Target: strain normal to the plane of Ga5In2P7 (R3m) equal to −0.3 %, within 0.1 %. The biaxial strain in the (0001) plane needed is found from PET-OMat-S calculations in UPET. Runs are possible only at the following settings: -1.5, -0.75, +0.75 and +1.5 %.

At −0.75 %, 0.4 % is obtained. Result so far: too high. It is known that a crystal that is stretched in a plane usually gets thinner across it. Accordingly, +1.5 % was run next and gave −0.7 %. A straight line through the last two runs reaches the target at about +0.68 %. The nearest available setting, +0.75 %, gives −0.3 %. The value is within the tolerance, and the search was stopped here, after three runs.